**Using the biaxial strain in the (0001) plane to reach a given basal-plane Drude plasma energy for Ti (hcp)**

For Ti (hcp), which biaxial strain in the (0001) plane gives a basal-plane Drude plasma energy of 3.90 eV, to within 0.01 eV? Calculations with r2SCAN, run in the unnamed code, will tell us. Calculations can only be run at the following settings: -1.6, -0.8, 0, +0.8 and +1.6 %.

The first run, at 0 %, gives 3.84 eV. That value is too low, but a single run does not show in which direction to move. A second run at +1.6 % gives 3.97 eV. A straight line through the last two runs reaches the target at about +0.74 %. The nearest available setting is +0.8 %, which gives 3.90 eV. That is within the tolerance, so the search finishes after three runs.

The table below lists every run described above, in the order in which they were carried out.

| strain (%) | basal-plane Drude plasma energy (eV) |
|---|---|
| 0 | 3.84 |
| 1.6 | 3.97 |
| 0.8 | 3.90 |